We searched 13 elemental crystals for a Debye temperature of 375 K within 40 K, calculating one candidate at a time with PBEsol in VASP.

Each candidate's mean nearest-neighbour distance, from earlier calculations:

| candidate | structure | mean nearest-neighbour distance (Å) |
|---|---|---|
| C | Ia-3 | 1.4551 |
| Y | hcp | 3.4804 |
| Ge | Cmcm | 2.4543 |
| Tc | hcp | 2.6855 |
| Ir | R-3m | 2.7007 |
| La | hcp | 3.6448 |
| Be | fcc | 2.2268 |
| Co | Fd-3m | 2.3940 |
| P | R-3m | 2.3076 |
| Pd | fcc | 2.7384 |
| Gd | fcc | 3.5042 |
| Zr | hcp | 3.1515 |
| Ca | P6_3/mmc | 3.8477 |

Following earlier results for elemental crystals, in which a larger mean nearest-neighbour distance mostly came with a lower Debye temperature, the choice is made accordingly.

The search begins with Be, at 1263 K. Above the target, hence Zr next, whose mean nearest-neighbour distance of 3.1515 Å is larger. Result: 257 K. Since the value is too low, we pick Pd with its smaller mean nearest-neighbour distance (2.7384 Å) and obtain 288 K. Below the target, hence Tc next, whose mean nearest-neighbour distance of 2.6855 Å is smaller. Result: 502 K. Since the value is too high, we pick Ir with its larger mean nearest-neighbour distance (2.7007 Å) and obtain 400 K. That matches 375 K within tolerance, and this crystal is the one looked for, found after five runs.